Matching a target substitution energy within chlorine-doped crystals

Problem: which of 10 chlorine-doped crystals has a substitution energy of 0.6 eV, within 0.1 eV? The substitution energy is calculated with r2SCAN+D3(BJ) in the unnamed code, one candidate at a time.

Known distances to the site's neighbours of the candidates, from earlier calculations, are listed below.

| candidate | crystal structure | defect | mean distance to neighbours (Å) |
|---|---|---|---|
| TaSn2Se4S2 | P3m1 | Cl-doped, cell of 36 atoms | 2.80 |
| LiF | rock salt | Cl-doped, cell of 54 atoms | 2.20 |
| W2Se3S | P3m1 | Cl-doped, cell of 24 atoms | 2.53 |
| TaSe2 | P-6m2 | Cl-doped, cell of 36 atoms | 2.56 |
| TiPt3Se7S | Pm | Cl-doped, cell of 24 atoms | 2.54 |
| NbSe2 | P6_3/mmc | Cl-doped, cell of 24 atoms | 2.61 |
| Hf2SeS3 | P3m1 | Cl-doped, cell of 24 atoms | 2.66 |
| Pt2Sn3S10 | C2/m | Cl-doped, cell of 45 atoms | 2.74 |
| MoSeS | P-6m2 | Cl-doped, cell of 24 atoms | 2.49 |
| SnS2 | CdI2 type | Cl-doped, +1.6% biaxial strain in the (0001) plane, cell of 27 atoms | 2.78 |

Guide for the choice: in earlier results for chlorine-doped crystals, the substitution energy is mostly lower where the distance to the site's neighbours is larger. Candidate one, Cl-doped SnS2, has a substitution energy of -0.2 eV. Too low. Next is Cl-doped Hf2SeS3, chosen for its smaller distance to the site's neighbours of 2.66 Å, and it gives 0.1 eV. By a linear estimate from the last two results, the target lies at a distance to the site's neighbours near 2.46 Å. Closest among the rest is Cl-doped MoSeS, at 2.49 Å, which gives 0.6 eV. This is the crystal that was looked for, so the search ends here.